The aim is to find the biaxial strain in the (001) plane at which NbCoRhRu (Pmmm) has a Fermi velocity of 3.68 ×10⁵ m/s, to within 0.04 ×10⁵ m/s. Calculations use PBEsol in Quantum ESPRESSO. The choice of setting is limited to 0, +1.5, +3 and +4.5 %.

We start at +1.5 %. The result is 3.93 ×10⁵ m/s.

The value is too high, and the direction is not yet known. A run at +4.5 % gives 3.56 ×10⁵ m/s.

Drawing a straight line through the last two results gives about +3.5 %. At +3 %, the nearest setting, the result is 3.77 ×10⁵ m/s.

The search ends without a match. The target of 3.68 ×10⁵ m/s sits between the results for +3 % and +4.5 %. These settings are adjacent, and neither result is close enough. The best is +3 %, giving 3.77 ×10⁵ m/s. Interpolating linearly gives an estimate of about +3.6 %.

Runs, in the order they were made:

```
strain (%)  mean Fermi velocity (×10⁵ m/s)
1.5                                   3.93
4.5                                   3.56
3                                     3.77
```